The Debye temperature of 13 crystals of space group Imm2 is calculated one candidate after another with PET-OMat-S in UPET, until one is within 10.0 K of 315.2 K.

For all candidates the mean atomic mass is known in advance. The values are:

```
candidate   mean atomic mass (u)
HfTiNbN3                      60
Ti3MoN2                       45
TiNiPt                       101
GaIn4Sb2P3                    87
ZrHf2TiVN5                    62
NbVN2                         43
TiSnP2N6                      31
Ge2Sn5C3                      77
Si9Sn                         37
AlGa2Sb2As                    81
Au2GeSe3                     117
TaNbAl2O8                     38
Al2InAs2N                     55
```

The choice was guided by earlier results for crystals of space group Imm2, in which a higher mean atomic mass mostly comes with a lower Debye temperature.

1. The search begins with AlGa2Sb2As, which gives 277.7 K.
2. Too low a value calls for a lower mean atomic mass. The next candidate, Ge2Sn5C3 with 77 u, gives 316.9 K.

The result matches the target of 315.2 K, so this is the crystal sought. The search took two runs.